At which share of Sr replaced by Ca does BaSr3Sb2O (I4mm) have a density of 4.9 g/cm³? Tolerance 0.1 g/cm³. Runs use MACE-MPA-0 in MACE. The available settings are 0, 33.3, 66.7 and 100 %. Nothing in between can be run.

First run at 100 %: 4.3 g/cm³.

The value from the first run was too low. That run was already at an end of the available settings. So the search moves to the one side left. Next is 66.7 %, with 4.5 g/cm³.

A line through the last two points hits the target near 0 %. Closest option is 0 %. Got 4.9 g/cm³.

Close enough to 4.9 g/cm³. Search done after three runs.